For InSb (zinc blende), the aim is a density of 8.0 g/cm³, within 0.1 g/cm³. The question is what pressure gets there, and LDA calculations in the unnamed code answer it. Not every setting is open to calculation. Runs can be carried out at -2, -1, 0, 0.9, 2.1, 9, 15, 22.5 and 30 GPa only.

At 0 GPa, the starting point, the result is 5.9 g/cm³. It is well established that pressure raises the density. Given that the current value is too low, 0.9 GPa is the natural next choice, and it yields 6.0 g/cm³. The last two points, joined by a straight line, suggest about 18.90 GPa. Taking the nearest setting, 22.5 GPa, the result is 7.6 g/cm³. Going by a straight line through the last two runs, the target should be near 27.90 GPa. The nearest setting, 30 GPa, produces 8.0 g/cm³. With that, the target of 8.0 g/cm³ is met within the tolerance after four runs.